The aim here is to find the biaxial strain in the (0001) plane at which InN (wurtzite) has an elastic constant C11 of 198 GPa, to within 1 GPa. The runs were done with PBEsol in Quantum ESPRESSO. Calculations are available only at the following settings: -1.2, 0, +1.2 and +2.4 %.

A first calculation at 0 % yields 216 GPa. Too high so far, and one point is not enough to choose a direction. The second run, at -1.2 %, gives 224 GPa. From the last two runs, a linear estimate places the target at about +2.7 %. At +2.4 %, the closest available setting, the result is 198 GPa. The search is finished: the result lies within the tolerance, reached in three runs.